# Looking among films with (11-20) faces for one with the wanted surface energy

The question here is which of 9 films with (11-20) faces has a surface energy of 1.2 J/m², within 0.1 J/m². The surface energy is calculated with PBE in the unnamed plane-wave code, one candidate at a time. The table below lists the mean nearest-neighbour distance for each candidate, taken from earlier calculations.

| candidate | crystal structure | film | mean nearest-neighbour distance (Å) |
|---|---|---|---|
| LiSiGe(11-20) | R3m | 11.6 Å | 2.484 |
| CoNiSi3Ge(11-20) | R3m | 7.7 Å | 2.341 |
| SiGe2Pb(11-20) | R3m | 8.5 Å | 2.513 |
| VSiC2(11-20) | P3m1 | 7.8 Å | 1.864 |
| SiGe6C(11-20) | P3m1 | 3.9 Å | 2.210 |
| Bi(11-20) | R-3m | 4.6 Å | 3.072 |
| Al2CS(11-20) | R3m | 5.2 Å | 2.005 |
| Al3As2P(11-20) | P3m1 | 6.0 Å | 2.409 |
| Pb4SeS3(11-20) | R-3m | 10.7 Å | 2.840 |

The choice was guided by earlier results for films with (11-20) faces, where those with a larger mean nearest-neighbour distance mostly had a lower surface energy. Starting with SiGe6C(11-20), the result was 0.5 J/m². Since the result is below the target, I moved to a smaller mean nearest-neighbour distance and took VSiC2(11-20) (1.864 Å), which gave 2.2 J/m². A straight line through the last two results puts the target at a mean nearest-neighbour distance of about 2.068 Å. Of the candidates left, Al2CS(11-20) comes nearest, at 2.005 Å, and it gave 1.3 J/m². That matches the target of 1.2 J/m² within the tolerance, so this is the crystal I was looking for. It took three runs to find it.